The question addressed is which biaxial strain in the (110) plane gives Rh (fcc) a density of states near the Fermi level of 1.225 states/eV per atom to within 0.006 states/eV per atom. The answer comes from a series of r2SCAN calculations in VASP 6.6.1. Runs are possible only at the following settings: -2, -1, 0, +1 and +2 %.

At 0 %, the starting point, the result is 1.271 states/eV per atom. Because the result is too high and one run cannot tell which way to go, +2 % is tried as a second setting, giving 1.349 states/eV per atom.

From the last two points, a linear estimate places the target at roughly −1.2 %. The run at −1 %, the closest setting on offer, returns 1.243 states/eV per atom. Since the last change helped but fell short, the setting is pushed further to −2 %. The result there is 1.226 states/eV per atom. This result lies within the tolerance around the target of 1.225 states/eV per atom, so the search stops here after four runs.